### The minimum direct gap of Zn2SeS (P-4m2) as a function of biaxial strain in the (110) plane: locating a target value

Using PBE in VASP 6.6.1, we search for the biaxial strain in the (110) plane at which the minimum direct gap of Zn2SeS (P-4m2) equals 1.410 eV, give or take 0.009 eV. Since calculations could be done at 0, +0.8, +1.6 and +2.4 % only, the question must be answered among these values.

A first calculation at 0 % yields 1.475 eV. Too high at the outermost setting: the remaining candidates all lie on one side. Moving to +1.6 %, we obtain 1.347 eV.

Drawing a straight line through the last two results, we expect the target near +0.81 %. We therefore run at +0.8 %, the closest available setting, and obtain 1.409 eV. This is within the tolerance, so the search ends here.